The question for this entry: at which strain along [010] under uniaxial stress does the effective hole mass of Si2CO6 (C2) reach 2.628 mₑ, within 0.020 mₑ? We answer it with PBE calculations in CP2K. Runs are possible only at -2, -1, 0, +1 and +2 %.

Our first setting is +1 %. It gives 2.680 mₑ.

That is too high, and a single run does not tell us which way to go, so we make a second run at +2 %. It gives 2.636 mₑ. The result lies within the tolerance, and we stop the search at this point.